**Selecting from crystals of four elements by their longitudinal speeds of sound**

This section searches 10 crystals of four elements for a crystal with a longitudinal speed of sound of 6.789 km/s, to within 0.200 km/s. Each candidate in turn is calculated in MACE with MACE-MPA-0+D3(BJ).

The table below lists the mean atomic mass of each candidate, which is already known.

| candidate | structure | mean atomic mass (u) |
|---|---|---|
| Zn3Hg3Te5S | P3m1 | 122.33 |
| TiCd2SiO6 | Fm-3m | 39.68 |
| Ti2SnPbO6 | I4mm | 51.76 |
| Bi4Se3SCl4 | Pm | 103.89 |
| Ba2SeSO6 | Pm | 48.17 |
| KScSn2O6 | Amm2 | 41.75 |
| HfTiAl4O10 | Amm2 | 30.89 |
| Sc2GaInO6 | R-3 | 37.04 |
| ZnCd4HgS6 | Pm | 75.66 |
| ScTaPb2O6 | P2_1/c | 73.63 |

Earlier results for crystals of four elements show that those with a higher mean atomic mass mostly have a lower longitudinal speed of sound. This trend guides the choice of candidates.

We begin with Bi4Se3SCl4, which gives 2.532 km/s. This is too low, so a crystal with a lower mean atomic mass comes next: Sc2GaInO6, with 37.04 u. It gives 6.728 km/s. Since this falls within the tolerance, the search is complete and this crystal is the answer.